# Screening crystals of space group P4/mmm that contain bromine for a prescribed band gap

The aim is to find, among 11 crystals of space group P4/mmm that contain bromine, a crystal whose band gap equals 3.048 eV to within 0.100 eV. Candidates are evaluated successively by PBE+D3 calculations with CP2K. Earlier calculations provide the mean nearest-neighbour distance for every candidate, as summarised in the following table.

| candidate | mean nearest-neighbour distance (Å) |
|---|---|
| CsPbBrCl2 | 3.1167 |
| RbPbI2Br | 3.3159 |
| K2IBr | 3.6118 |
| MgCuPBr | 2.6050 |
| LiAgBrCl | 2.7587 |
| Rb2IBr | 3.7443 |
| Cs2IBr | 3.9136 |
| CsPbI2Br | 3.3316 |
| CsRbBrCl | 3.5457 |
| CsPbIBr2 | 3.2695 |
| Cs2GeSnBr6 | 3.0520 |

Within crystals of space group P4/mmm that contain bromine, a larger mean nearest-neighbour distance has mostly been found together with a larger band gap in previous results, and this observation informs which candidate is examined next. The search starts with Cs2IBr, which gives 3.479 eV. With the result too high, Rb2IBr is selected for its smaller mean nearest-neighbour distance (3.7443 Å). Its calculated value is 3.089 eV. Its result meets the target of 3.048 eV, so this is the crystal that was looked for.